This section searches 9 crystals that contain titanium for one with a minimum direct gap of 2.3 eV. A deviation of 0.1 eV is allowed. Each candidate is calculated separately with r2SCAN in the unnamed code.

Earlier calculations provide the formation energy of all candidates. These values are listed below.

| candidate | structure | formation energy (eV/atom) |
|---|---|---|
| Zr3TiO8 | Amm2 | -3.561 |
| BaSrZrTiO6 | Pmm2 | -3.490 |
| KTi2BiO6 | P4/mmm | -2.618 |
| HfTiGaCuO6 | R3 | -2.583 |
| SrSc2TiO6 | R32 | -3.362 |
| TiCdN2 | P3m1 | -0.748 |
| TiSnPb2O6 | Fm-3m | -2.046 |
| SrZrTiPbO6 | I-4 | -3.060 |
| Zr3TiSe8 | Pmm2 | -1.379 |

Earlier results for crystals that contain titanium show a trend. Those with a higher formation energy mostly have a smaller minimum direct gap. We use this to guide the choice.

First, BaSrZrTiO6 is calculated. The result is 3.2 eV. The last result is above the target. So I looked for a higher formation energy. HfTiGaCuO6 has a formation energy of -2.583 eV/atom and gives 1.2 eV. From the last two results, a straight line points to a formation energy near -3.082 eV/atom. Among those left, SrZrTiPbO6 has the closest value, -3.060 eV/atom. The calculation gives 3.0 eV. A straight line through the last two results puts the target at a formation energy of about -2.875 eV/atom. Of the remaining candidates, KTi2BiO6 comes nearest, with -2.618 eV/atom. It gives 2.6 eV. After four runs, no matching crystal was found. The search rule and the earlier results set the expected formation energy between -2.618 eV/atom and -2.583 eV/atom. However, no untried candidate has a formation energy in this interval. The nearest result belongs to KTi2BiO6, with a value of 2.6 eV.